MACE-MPA-0 calculations in MACE 0.3.16 are used to find, among 13 crystals that contain tungsten, one with a formation energy of -0.2384 eV/atom. A result within 0.0300 eV/atom counts as a match. Candidates are calculated one by one. The table lists the volume per atom of each candidate, taken from earlier calculations.

```
candidate             volume per atom (Å³)
WP (wurtzite)                         15.9
TaW3 (Ama2)                           16.7
HfCr2WN4 (P3m1)                        9.8
Pt2W3Si4 (C2/m)                       14.4
TaW3Si8 (I4/mmm)                      13.7
CrGa4Fe2WGe4 (I-42m)                  15.3
CoRu2W (P4/mmm)                       13.5
WMo (Amm2)                            15.9
NbAl10W (P312)                        15.4
PtIrWMo (Pmm2)                        15.1
TiAl2W3C2 (P-6m2)                     13.4
HfTa3W2N6 (Pmm2)                      10.9
TaWMoP3 (P3m1)                        14.6
```

Among crystals that contain tungsten, those with a larger volume per atom mostly have a higher formation energy. The search uses this as a guide.

Starting with CoRu2W gives -0.0171 eV/atom. Too high. TiAl2W3C2 is chosen next for its smaller volume per atom of 13.4 Å³. The result is -0.2453 eV/atom. TiAl2W3C2 gives -0.2453 eV/atom, which matches -0.2384 eV/atom within the tolerance. The search used two runs.